Biaxial strain in the (001) plane as a handle on the strain normal to the plane of Nb3Ag2TeS6 (Amm2)

Here's a search for the biaxial strain in the (001) plane at which Nb3Ag2TeS6 (Amm2) has a strain normal to the plane of -1.8 % (tolerance 0.2 %). All runs are PBEsol, done in VASP. Keep in mind that runs are only possible at -3, -1.5, +1.5 and +3 %, so the answer has to be one of those settings.

The first run, at -1.5 %, gives 1.0 %. The current value is too high, and a crystal that is stretched in a plane usually gets thinner across it. That makes +3 % the sensible next step. It gave -1.7 %. Good enough, as it's inside the tolerance, and the search ends there.